# A search among crystals that contain palladium for a given linear thermal expansion coefficient at 300 K

To find a crystal among 10 crystals that contain palladium whose linear thermal expansion coefficient at 300 K equals 14.60 ×10⁻⁶/K within 0.30 ×10⁻⁶/K, we calculated the linear thermal expansion coefficient at 300 K candidate by candidate using PET-OMAD-S in UPET. The following table gives, for each candidate, the Debye temperature known from earlier calculations.

| candidate | elastic Debye temperature (K) |
|---|---|
| PdAsS (P2_13) | 319.6 |
| ScPd3 (Cu3Au type) | 336.7 |
| LiMgPdSn (F-43m) | 303.2 |
| Sc4Ni3PdSb4 (P-43m) | 356.4 |
| Pd2PtTe6 (R-3) | 213.1 |
| LuPdSb (half-Heusler) | 238.2 |
| NbPdSi (Pnma) | 416.9 |
| PdPt2Te6 (R-3) | 205.2 |
| Sc4NiPd3Sb4 (P-43m) | 318.9 |
| ZrPdSi (Pnma) | 437.4 |

Earlier results for crystals that contain palladium show that those with a higher Debye temperature mostly have a smaller linear thermal expansion coefficient at 300 K, and this trend guided the choice among the candidates.

1. The initial calculation, for ScPd3, gives 9.97 ×10⁻⁶/K.
2. The value falls short of the target, and we therefore selected Pd2PtTe6, whose Debye temperature of 213.1 K is lower. Its calculation gives 13.45 ×10⁻⁶/K.
3. As the value lies below the target, the search continued with PdPt2Te6, which has a lower Debye temperature of 205.2 K and gives 16.85 ×10⁻⁶/K.

Taken together with the rule that guided the search, the results so far place the desired crystal at a Debye temperature between 205.2 K and 213.1 K. None of the candidates that remain untried falls within this interval, so the search ends here without a match. The closest value obtained was that of Pd2PtTe6, at 13.45 ×10⁻⁶/K.